At what biaxial strain in the (10-10) plane does the density of Y2O3 (P-3m1) reach 5.701 g/cm³, to within 0.009 g/cm³? We answer this with calculations using PBEsol in VASP. It should be borne in mind that the computations are limited to -2, -1, 0, +1 and +2 %.

At 0 % the calculation gives 5.660 g/cm³. As the current value is too low and stretching a crystal usually lowers its density, the search moves to -2 %. This gives 5.740 g/cm³. Drawing a straight line through the two most recent results, we expect the target near -1.0 %. We therefore run at -1 %, the closest setting to hand, and obtain 5.702 g/cm³. The run at -1 %, giving 5.702 g/cm³, satisfies the condition, and the search ends after three runs.